# Tuning the lattice parameter b of YScInN3 (C2/m) by varying the pressure

The task is to find the pressure at which YScInN3 (C2/m) has a lattice parameter b of 4.6890 Å, within 0.0060 Å. For this, calculations are made with r2SCAN in VASP. For this question, the settings at which runs can be carried out are 0, 4, 8, 12 and 16 GPa, and no others.

The search is started at 0 GPa, where 4.7232 Å is obtained. So far the result is too high. It is known that pressure usually shortens the lattice parameters. Accordingly, 8 GPa is tried next, and 4.6586 Å is obtained. By a linear estimate through the last two points, about 4.2 GPa would be needed. The run is therefore made at 4 GPa, the nearest available setting, and gives 4.6894 Å. The target is therefore met within the tolerance, and the search ends here after three runs.